We are looking for a crystal among 10 crystals that contain tin whose band gap is 1.2 eV to within 0.2 eV. The band gap is calculated for one candidate after another, using HSE06 in VASP 6.6.1.

The mean atomic mass is already known for every candidate and is listed in the table below.

```
candidate	structure	mean atomic mass (u)
MgSnPbSe3	P3m1	98
BeAg2SnS4	I-4	59
CdAu2SnS4	I-42m	94
Cu2HgSnSeS3	Cm	78
SiSn3O8	P3	43
Li2SnTe3	Imm2	86
BaSnPbO4	Cmc2_1	75
SnPbO3	I4/mcm	75
AuSn	CsCl type	158
SnTe	CsCl type	123
```

For crystals that contain tin, earlier results show that the mean atomic mass and the band gap mostly move in opposite directions, so that a higher mean atomic mass goes with a smaller band gap. We used this trend to pick the next candidate.

We start with SiSn3O8. Its band gap is 4.2 eV. Since we are above the target, we look for a higher mean atomic mass. For CdAu2SnS4 it is 94 u, and the result is 0.3 eV. That lies below the target, so we move to BaSnPbO4, which has a lower mean atomic mass of 75 u. The calculation gives 4.1 eV. Drawing a straight line through the last two results, we expect the target near a mean atomic mass of 90 u. The closest remaining candidate is Li2SnTe3 (86 u), which yields 1.1 eV. So this is the crystal that was sought, and the search ends at this point.